### Target volume per atom for GeN2 (Pa-3): a search over the share of N replaced by P

To find the share of N replaced by P for which the volume per atom of GeN2 (Pa-3) is 17.13 Å³ (within 0.40 Å³), I ran a series of PBEsol calculations in VASP 6.6.1. Only 0, 25, 62.5, 87.5 and 100 % can be used as settings.

At 87.5 %, the first calculation yields 16.30 Å³. The first result lies below the target. To find out which way to go, I made a second run at 100 % and obtained 17.39 Å³. The value is within the tolerance, so the search was complete after two runs. Interpolated between the calculated points, the setting for exactly 17.13 Å³ is roughly 97.0 %.